# Finding a crystal with a given bulk modulus among crystals that contain oxygen

The task: find one of 16 crystals that contain oxygen whose bulk modulus is 108.4 GPa, within 6.0 GPa. We calculate candidates one by one with SevenNet-0 in SevenNet 0.13.0. Here is the formation energy of each candidate, as known from earlier calculations.

| candidate | structure | formation energy (eV/atom) |
|---|---|---|
| HfO2 | I4_1/amd | -3.586 |
| LuScNb2O8 | P2 | -3.099 |
| HfTiNb2O8 | Pm | -2.860 |
| SrAs2H4O8 | P-1 | -1.501 |
| Ti3SnPb2O9 | P-3m1 | -2.290 |
| La2LuAlO6 | C2/m | -3.426 |
| Li2NbAsO6 | R3 | -1.991 |
| BaSrHfTiO6 | F-43m | -3.275 |
| La3TiAl2O9 | P-3m1 | -3.290 |
| MgCuO2 | Pm | -1.491 |
| Zr3Hf2O10 | C2/m | -3.390 |
| Ba2TaSnO6 | Fm-3m | -2.598 |
| BaSr2Hf3O9 | P-3m1 | -3.406 |
| Sr2Pt3O8 | R-3m | -1.335 |
| Y3NbO7 | Cmcm | -3.300 |
| KLaCd2O4 | P4/mmm | -1.746 |

We draw on earlier results for crystals that contain oxygen. In these, a higher formation energy mostly means a lower bulk modulus. That steers the choice.

Candidate one is BaSr2Hf3O9. The calculation gives 165.5 GPa. Too high. Ba2TaSnO6 has a higher formation energy, -2.598 eV/atom. Its result is 107.6 GPa. That matches the target of 108.4 GPa, and we stop here after two runs.